# Finding a target Fermi velocity among crystals that contain titanium

Search among 13 crystals that contain titanium for a Fermi velocity of 3.57 ×10⁵ m/s, tolerance 0.08 ×10⁵ m/s. Each candidate run separately with PW91 in SIESTA 5.4.2. Geometry came from an earlier relaxation with PBEsol, not with the method used here. Mean atomic mass is already known for every candidate. Listed below.

| candidate | mean atomic mass (u) |
|---|---|
| HfTiC (R3m) | 79.46 |
| TiMoC2 (P-3m1) | 41.96 |
| TiSi2 (fluorite) | 34.68 |
| TiCoIr2 (P4mm) | 122.81 |
| TiCo2Cu (P3m1) | 57.32 |
| TiNi (CsCl type) | 53.28 |
| ZrTiC (R3m) | 50.37 |
| TiCoCu2 (P4mm) | 58.47 |
| TiCoAg2 (P4mm) | 80.64 |
| Ti2CN (R-3m) | 30.44 |
| TiCrSb2 (P-3m1) | 85.85 |
| TiWN2 (P-6m2) | 64.93 |
| TiSi2 (I4/mmm) | 34.68 |

For crystals that contain titanium, a higher mean atomic mass mostly goes with a lower Fermi velocity. That is from earlier results. We use it to pick the next candidate. First candidate: ZrTiC. Fermi velocity: 3.29 ×10⁵ m/s. Too low a result points to a lower mean atomic mass, and TiMoC2, at 41.96 u, is calculated next, yielding 3.11 ×10⁵ m/s. TiMoC2 breaks the trend. Cannot rely on mean atomic mass alone. Search goes on. Under target, so lower mean atomic mass next. Candidate Ti2CN, mean atomic mass 30.44 u. Result: 6.14 ×10⁵ m/s. The value is too high. With a higher mean atomic mass of 34.68 u, TiSi2 (fluorite) is next and gives 3.59 ×10⁵ m/s. This is the crystal we were looking for. The search ends.